For ZrAg (P4/nmm), the pressure is sought that yields a mean nearest-neighbour distance of 2.8542 Å, with a tolerance of 0.0040 Å. Answers are obtained from r2SCAN calculations carried out with the unnamed plane-wave code. Runs could be performed exclusively at 0, 3, 6, 9 and 12 GPa, and no intermediate settings were considered.

At 0 GPa, the first result is 2.9082 Å. The value obtained so far is too high. Since pressure usually brings the atoms closer together, the next run used 6 GPa, which gave 2.8630 Å. The direction was right but the step too small. A run at 12 GPa, further along, gives 2.8264 Å. With the target enclosed by the results at 6 GPa and 12 GPa, we proceed to 9 GPa, which lies between them, and obtain 2.8439 Å. The search concludes without a suitable setting. Between the neighbouring settings 6 GPa and 9 GPa the result passes through the target of 2.8542 Å, yet neither value is within the tolerance. Of the two, 6 GPa comes closest, with 2.8630 Å, and a linear estimate places the target at roughly 7.4 GPa.